This section searches for the share of As replaced by P that brings the longitudinal speed of sound of CaAgAs (P-62m) to 4.487 km/s, within 0.030 km/s. All runs use SevenNet-0 in SevenNet. For this question, the available settings are 0, 33.3, 66.7 and 100 %, and we cannot compute any values in between.

We start at 66.7 % and obtain 4.275 km/s.

The value lies below the target. Since a single run does not tell us the direction, we try 0 % next and obtain 3.818 km/s.

A linear estimate from the last two points puts the target at about 98 %. The closest setting available is 100 %, and it yields 4.504 km/s.

Since the value is within the tolerance, the search ends.

The following table summarises each run of this search in the order it takes place.

| share replaced (%) | longitudinal speed of sound (km/s) |
|---|---|
| 66.7 | 4.275 |
| 0 | 3.818 |
| 100 | 4.504 |